The target is a volume per atom of 11.347 Å³ for Zr3HfTi2N6 (P-3m1), to within 0.006 Å³. Runs with SevenNet-l3i5 in SevenNet 0.13.0 at different values of the strain along [11-20] under uniaxial stress are used to locate it. The available settings for this search are 0, +1, +2 and +3 %, so the answer has to be taken from these alone.

Starting at 0 %, we obtain 11.304 Å³. Because stretching a crystal usually gives it more volume, a result that is too low tells us which side of the range to try next. We therefore choose +2 % and obtain 11.386 Å³.

A straight line through the last two runs reaches the target at about +1.0 %. The nearest available setting is +1 %, which gives 11.345 Å³. The result is close enough to the target of 11.347 Å³, and the search stops after three runs.

All runs discussed so far are summarized in the following table, listed in the sequence in which they were carried out.

| strain (%) | volume per atom (Å³) |
|---|---|
| 0 | 11.304 |
| 2 | 11.386 |
| 1 | 11.345 |